Goal: the strain along [010] under uniaxial stress where MgCd2Se3 (Cmc2_1)'s volume per atom comes to 28.052 Å³, within 0.008 Å³. Calculations are done with r2SCAN in VASP. The available settings are -1, -0.5, 0, +0.5 and +1 %, and no others.

At 0 %, the first run gives 27.973 Å³. The current value is too low. Physics tells us that stretching a crystal usually gives it more volume. This points to +1 %, which gives 28.054 Å³.

The result is close enough to 28.052 Å³. The search ends after two runs. Exactly 28.052 Å³ would follow at about +0.975 %, by interpolation between the runs.